To find a longitudinal speed of sound of 5.227 km/s, within 0.050 km/s, among 10 crystals that contain iridium, we calculate the longitudinal speed of sound of single candidates in turn, with SevenNet-0 in SevenNet 0.13.0.

Each candidate's mean atomic mass is already available. The table below collects these values.

| candidate | mean atomic mass (u) |
|---|---|
| AlCuIr (P3m1) | 94 |
| FeNiPtIr (P2/m) | 125 |
| Ni3Ir (R-3m) | 92 |
| PtIrWMo (Pmm2) | 167 |
| IrO2 (Pa-3) | 75 |
| TaRhIr2 (P4/mmm) | 167 |
| LiIr2Si (Heusler) | 105 |
| Pd3IrSi3Ge (Pm) | 84 |
| MnAl2Ir (P4/mmm) | 75 |
| IrRuO4 (Cmmm) | 60 |

To choose the next candidate, we use a trend seen in earlier results for crystals that contain iridium: where the mean atomic mass is higher, the longitudinal speed of sound is mostly lower. First we calculate LiIr2Si and find 4.712 km/s. The result is below the target. We therefore try IrO2, with a lower mean atomic mass of 75 u, and obtain 5.726 km/s. A straight line through the last two results puts the target at a mean atomic mass of about 90 u. Among the crystals left, Ni3Ir comes nearest, with 92 u, and it gives 5.251 km/s. This value is within the tolerance, so this crystal is the one we wanted.